The question here is which of 14 crystals of space group P4/mmm that contain ruthenium reaches an elastic constant C13 of 200.0 GPa, within 3.0 GPa. Candidates are calculated one after the other with PET-OMAD-S, using UPET.

The table below lists the formation energy of each candidate, taken from earlier calculations.

```
candidate    formation energy (eV/atom)
IrRu                               0.00
NbAl2Ru3                          -0.60
TiNb2Ru3                          -0.37
Ta2NbRu3                          -0.27
Nb2CuRu                            0.00
TaNbRu2                           -0.26
Ti2NbRu3                          -0.56
ZnRu2Si                           -0.39
TaNb2Ru3                          -0.22
Ti2TaNbRu4                        -0.49
Be2PtRu                           -0.49
Ti2Al2RhRu3                       -0.78
Ti5Ru4W                           -0.59
TiAl2Ru3                          -0.71
```

Within crystals of space group P4/mmm that contain ruthenium, previous results show a link between the two properties: a higher formation energy mostly means a higher elastic constant C13. The next candidate is chosen with this in mind. First, NbAl2Ru3 is calculated. Its elastic constant C13 is 123.1 GPa. The last result is too low, so a crystal with a higher formation energy is next: IrRu, whose formation energy is 0.00 eV/atom. It gives 200.2 GPa. This crystal meets the target of 200.0 GPa, which ends the search.